Which of 12 crystals that contain indium has a volume per atom of 33.6 Å³, within 0.4 Å³? We calculate the volume per atom for one candidate at a time with r2SCAN+D3(BJ) in VASP.

Each candidate's mean atomic mass is already available. The table lists it.

```
candidate,structure,mean atomic mass (u)
In4Se3S,P3m1,91.03
InBN2,P-4m2,38.41
ScIn2Sb2As,P-6m2,98.84
Ga6In2Te3Se5,P3m1,89.10
Ga3InSe4,Cm,79.98
In4SeS3,P3m1,79.30
Ga5InSe9,P31m,78.28
InAlSb2,R3m,96.33
Al5In3Se8,Cm,69.45
NbInTe2Se2,P-6m2,103.48
Ga2InSe3,Cm,81.86
GaInS3,P6_3/mmc,56.14
```

Earlier results for crystals that contain indium show that those with a higher mean atomic mass mostly have a larger volume per atom. This guides the choice of the next candidate. We start with In4SeS3 and obtain a volume per atom of 27.2 Å³. Since the value is below the target, the next choice is ScIn2Sb2As, whose mean atomic mass is higher at 98.84 u. The result is 33.8 Å³. ScIn2Sb2As reaches 33.8 Å³, close enough to 33.6 Å³, after two runs.